### Search for a specified onset of strong absorption in crystals of four elements

Using r2SCAN in VASP 6.6.1, we calculate the onset of strong absorption of 15 crystals of four elements one by one until a value of 3.284 eV, within 0.100 eV, is found.

For each candidate, the band gap from earlier calculations is given below.

```
candidate           band gap (eV)
Mg4ZnHgO6 (P-3m1)            1.49
CuBSeS (P-4)                 1.84
CdCu2SiTe4 (I-4)             0.69
YScC3N6 (Cm)                 2.37
CaMg2SbN (P4/mmm)            0.46
Mg2InAgS4 (I-42m)            2.22
ZnCdC2N4 (P-3m1)             2.67
TaNbAl2O8 (P2)               3.77
BaSrP2O6 (Cm)                0.86
Li8GeSnO8 (Amm2)             3.94
Mg2GaAgS4 (I-42m)            2.62
MgPb2SeS2 (I4/mmm)           1.37
Sc2AlAg3O6 (C2/m)            2.27
CuSiPS (R3m)                 0.36
CaMg2PN (P4/mmm)             0.64
```

The choice of candidates follows a trend from earlier results for crystals of four elements: a larger band gap mostly comes with a higher onset of strong absorption. We start with CaMg2PN, which gives 1.944 eV. To raise the result, we select CuBSeS, with a larger band gap of 1.84 eV. Its value is 2.961 eV. The linear estimate from the last two results places the target near a band gap of 2.22 eV. The closest remaining candidate is Mg2InAgS4, at 2.22 eV, which yields 3.347 eV. This crystal meets the target, and no further candidates are examined.